Using r2SCAN in GPAW, the effective electron mass of 9 crystals of three elements is calculated one at a time until one comes to 0.423 mₑ, within 0.020 mₑ. We already have the band gap of each candidate from earlier calculations. I have listed them here:

| candidate | band gap (eV) |
|---|---|
| MgGeAs2 (I-42d) | 1.2 |
| CdPbS2 (P-4m2) | 1.4 |
| HfZnO3 (R3c) | 4.3 |
| Ga4InN5 (I-4) | 1.6 |
| LiCdCl3 (cubic perovskite) | 2.6 |
| MgHCl (P6_3/mmc) | 3.8 |
| Si3GeO8 (P3m1) | 5.5 |
| GeS2O6 (P2_1/c) | 3.8 |
| Zn3HgSe4 (P-4m2) | 1.0 |

The choice was guided by earlier results for crystals of three elements, where those with a larger band gap mostly had a larger effective electron mass.

Starting with Ga4InN5, the result was 0.136 mₑ.

The value is too low, so the next choice was MgHCl, whose band gap is larger at 3.8 eV. It came out at 0.435 mₑ.

That matches the target of 0.423 mₑ within the tolerance, so this is the crystal I was looking for. It took two runs to find it.